## Which of the crystals that contain zinc has the wanted effective electron mass

The question was which of these 12 crystals that contain zinc has an effective electron mass of 0.31 mₑ, give or take 0.02 mₑ. I ran the candidates one by one with PBE in VASP 6.6.1. I didn't relax the structures with the method used here. They had been relaxed with PBEsol beforehand.

The table lists the band gap of every candidate. These values come from earlier calculations.

```
candidate      structure  band gap (eV)
CaMgZnO3            P3m1            2.0
Zn5Se2S3             R3m            1.6
Zn3Cd3SeS5            Cm            1.4
LiZnPO4              I-4            4.3
ZnCdMo2O8             P2            2.3
ZnCdSi2O6             R3            3.1
Zn3Cd3TeSe3S2         Cm            0.9
MgZnIn4O8          F-43m            1.7
ZnCO3               R-3c            3.7
MgZnCdO3            P3m1            0.6
ZnCdSi2Se6            R3            0.5
Mg2ZnCdO4           P3m1            1.0
```

Earlier results for crystals that contain zinc show that those with a larger band gap mostly have a larger effective electron mass. I used that to pick the next candidate. I started with ZnCdMo2O8, which gave 1.50 mₑ. That is too high, so I picked a crystal with a smaller band gap: ZnCdSi2Se6, at 0.5 eV. It gave 0.09 mₑ. A straight line through the last two results puts the target at a band gap of about 0.8 eV. Of those left, Zn3Cd3TeSe3S2 comes nearest, at 0.9 eV. It gave 0.10 mₑ. The result was below the target. So I went to a larger band gap and chose Zn5Se2S3 (1.6 eV). That gave 0.15 mₑ. That is too low, so I picked a crystal with a larger band gap: CaMgZnO3, at 2.0 eV. It gave 0.31 mₑ. That matches 0.31 mₑ within the tolerance. This is the one. It took five runs.